**Selecting a crystal by its maximum zone-centre phonon frequency without LO shift from among crystals that contain ruthenium**

Calculations with MACE-MPA-0 in MACE 0.3.16 are used to identify which of 11 crystals that contain ruthenium has a maximum zone-centre phonon frequency without LO shift of 700.6 cm⁻¹, to within 20.0 cm⁻¹. They are done one candidate at a time.

The mean atomic mass is already known for each candidate and is listed below.

| candidate | mean atomic mass (u) |
|---|---|
| LiCrRu2 (Heusler) | 65.3 |
| RhRu3 (P-6m2) | 101.5 |
| CoIrRu2 (P-6m2) | 113.3 |
| TiCo2RuSi8 (Pmm2) | 41.0 |
| Sr2NbRuO6 (C2/m) | 46.5 |
| TaNbMn2Ru4 (R-3m) | 98.5 |
| RbLaRu2O6 (P4/mmm) | 52.3 |
| KLaRu2S6 (P4/mmm) | 57.3 |
| Ru6WMo (P-6m2) | 110.8 |
| Ca2NbRuO6 (P4/mmm) | 37.0 |
| HgRu4Pb (P-6m2) | 135.3 |

For crystals that contain ruthenium, earlier results indicate that a higher mean atomic mass mostly goes with a lower maximum zone-centre phonon frequency without LO shift, and the choice of candidates is guided by this. For RbLaRu2O6, taken first, the result is 639.6 cm⁻¹. The result falls short of the target. The next candidate therefore has a lower mean atomic mass: TiCo2RuSi8 (41.0 u), which gives 443.2 cm⁻¹. Against expectation, the result for TiCo2RuSi8 is further from the target than before. Other factors besides the mean atomic mass must play a role. We continue. Since the value lies below the target, Ca2NbRuO6 follows, with its lower mean atomic mass of 37.0 u. It yields 687.1 cm⁻¹. With this value the target of 700.6 cm⁻¹ is met within the tolerance, and this crystal is taken as the one sought.